# Which of the crystals of space group Cm has the wanted band gap: work so far

Which of the 9 crystals of space group Cm reaches a band gap of 3.497 eV, within 0.200 eV? We answer this by calculating candidates one at a time with HSE06 in VASP. We did not relax the structures with the same method. They had been relaxed with PBEsol before these calculations. The mean atomic mass is already known for each candidate and is listed in the table below.

```
candidate   mean atomic mass (u)
MnCdTe2                    105.6
ScInN2                      46.9
YAlGaN3                     37.9
TaNbP2                      84.0
Ba3TiAl2O8                  45.8
Ba2SrTi3O9                  43.3
Ge2Sb2Te5                  114.1
LaScTa2O8                   56.1
Ga3InSb2P2                  78.7
```

Among crystals of space group Cm, a higher mean atomic mass has mostly gone together with a smaller band gap in earlier results. That trend helps decide which candidate to try next. For the first candidate, Ga3InSb2P2, the result is 0.927 eV. This falls short of the target. A candidate with a lower mean atomic mass is needed, and YAlGaN3, with a mean atomic mass of 37.9 u, gives 3.595 eV. That matches the target of 3.497 eV within the tolerance, and the search ends after two runs.